### Exercise: finding a wanted minimum direct gap among crystals that contain cadmium

Exercise: search 12 crystals that contain cadmium for a minimum direct gap of 2.355 eV. The tolerance is 0.080 eV. We calculate one candidate at a time with LDA in VASP.

The table lists the formation energy of each candidate. These values come from earlier calculations.

| candidate | structure | formation energy (eV/atom) |
|---|---|---|
| MgZn4CdO6 | R3 | -1.8377 |
| ZnCd6S7 | I-4m2 | -0.6977 |
| ZnCdHgTe3 | Imm2 | -0.2809 |
| CsKCdSe2 | P-4m2 | -0.6571 |
| V2ZnCdO7 | C2 | -2.2653 |
| Zn4CdGeO6 | R3 | -1.5762 |
| Cd2HgSeS2 | Cm | -0.4879 |
| Mg6ZnCdS8 | Cmmm | -1.3481 |
| Cd2HgF6 | Immm | -2.1121 |
| In2Cd3SiO8 | Cm | -1.6836 |
| MgCdW2O8 | P2 | -2.4832 |
| CdPbS2 | P-4m2 | -0.4545 |

For crystals that contain cadmium, earlier results link the formation energy to the minimum direct gap. A higher formation energy mostly comes with a smaller minimum direct gap. The search follows this trend.

The first candidate is Zn4CdGeO6. Its minimum direct gap comes out as 2.031 eV.

The last result lies below the target. We pick MgZn4CdO6, since its formation energy of -1.8377 eV/atom is lower. Its result is 0.909 eV.

The result for MgZn4CdO6 moved away from the target. This goes against the rule of thumb. Clearly the formation energy is not all that counts. We continue the search. We are below the target. We therefore move to a lower formation energy. The candidate MgCdW2O8 has -2.4832 eV/atom and gives 3.104 eV.

The linear estimate gives a formation energy of -2.2629 eV/atom. The best match left is V2ZnCdO7, at -2.2653 eV/atom. The calculation gives 2.302 eV.

The result agrees with the target 2.355 eV within the tolerance. The search ends with this crystal after four runs.